How the share of P replaced by As must be set to reach the wanted reflectance at 589 nm in MgP4 (P2_1/c)

Find the share of P replaced by As that brings the reflectance at 589 nm of MgP4 (P2_1/c) to 33.0 % within 0.3 %. Calculations use HSE06 in VASP 6.6.1. The available settings are 0, 12.5, 50, 75 and 100 %. Runs cannot be performed anywhere else.

We start at 50 % and obtain 30.9 %.

The value is below the target. With a single run the direction is unknown, so we try 75 %, which gives 32.9 %. That lies within the tolerance, and the search is complete after two runs.